We looked for a crystal with a maximum zone-centre phonon frequency without LO shift of 565.35 cm⁻¹, within 10.00 cm⁻¹, among 14 crystals that contain titanium. Each candidate was calculated in turn with MACE-MPA-0 in MACE. Earlier calculations had already given the mean nearest-neighbour distance for every candidate. These values are collected below.

```
candidate	mean nearest-neighbour distance (Å)
Zr2TiSiO8 (I-4m2)	1.80
Ti2TaNbO8 (C222)	1.99
BaTiNi2Sb2 (R3m)	2.60
TiAl2Cu (P4/mmm)	2.72
TiTaN2 (Imm2)	2.17
TiTa2CN2 (Pm)	2.08
ZrHfTi4N6 (C2/m)	2.14
Hf2TiNbS8 (Cmm2)	2.43
Zr2TiNbSi4 (Pm)	2.54
La2TiAlSe6 (P4/mmm)	2.65
TiTaSiGe (Pmmn)	2.59
Ti2MnZnO6 (R3)	1.93
TiC (rock salt)	2.17
ZrHf2TiS8 (C222)	2.47
```

Earlier results for crystals that contain titanium had shown that those with a larger mean nearest-neighbour distance mostly had a lower maximum zone-centre phonon frequency without LO shift, and this guided the choice.

For BaTiNi2Sb2, the first candidate, the maximum zone-centre phonon frequency without LO shift was 236.60 cm⁻¹.

The result fell short of the target, and a candidate with a smaller mean nearest-neighbour distance was chosen, Ti2TaNbO8 at 1.99 Å. This gave 653.72 cm⁻¹.

By a linear estimate through the last two results, the target lay at a mean nearest-neighbour distance of about 2.12 Å. Of those not yet calculated, ZrHfTi4N6, at 2.14 Å, came closest. It gave 561.23 cm⁻¹.

The calculation for ZrHfTi4N6 gave 561.23 cm⁻¹, which met the target. In all, three runs had been made.